Selection from crystals of space group R3m that contain sulfur on the basis of Debye temperature

A crystal with a Debye temperature of 217 K, within 4 K, was searched for among 11 crystals of space group R3m that contain sulfur. To this end, the Debye temperature was computed with VASP 6.6.1, using PBEsol, for one candidate at a time. For each candidate, the mean nearest-neighbour distance obtained in earlier calculations is summarized in the table below.

```
candidate,mean nearest-neighbour distance (Å)
ZnCd3TeS3,2.4525
MgHgS2,2.4741
NbCu3SeS3,2.3245
MgCdS2,2.4650
PtSn3SeS7,2.4722
Hg2SeS,2.5751
NiS,2.2118
Mg4HgS5,2.4558
ZnBeTeS,2.3284
Mg2TeS,2.5353
Zn3CdSe3S,2.4085
```

Candidates were selected with the help of earlier results for crystals of space group R3m that contain sulfur, which show that a larger mean nearest-neighbour distance mostly coincides with a lower Debye temperature.

The search was started with ZnBeTeS, giving 314 K. This result is too high, so a crystal with a larger mean nearest-neighbour distance was chosen next: ZnCd3TeS3, whose mean nearest-neighbour distance is 2.4525 Å. It gave 216 K. Since this result lies within the tolerance, the search was concluded with this crystal.